It is to be found which of 11 single layers that contain bismuth reaches an ionisation energy of 4.27 eV to within 0.05 eV. For this, rev-vdW-DF2 calculations in VASP are run on one candidate at a time. Values of band gap from earlier calculations are given below for each candidate.

```
candidate    band gap (eV)
BiClO                  2.8
BiSb3Te6               0.8
Bi                     0.5
BiSbSe3                0.7
Sn2BiSb3Te8            0.7
PbBi2Se4               0.9
Ge2Bi2Se5              0.7
BiSbTe3                0.8
MnBi2Te4               0.6
BiSb5Te9               0.7
BiSbTeSe2              0.9
```

Earlier results for single layers that contain bismuth show that those with a larger band gap mostly have a higher ionisation energy. This trend is used to guide the choice of candidates.

A first calculation was made for MnBi2Te4, giving 4.91 eV. The last result lies above the target, which points to a crystal with a smaller band gap. Bi, at 0.5 eV, produces 4.29 eV. Since this crystal meets the target, it is taken as the result of the search, which required two runs.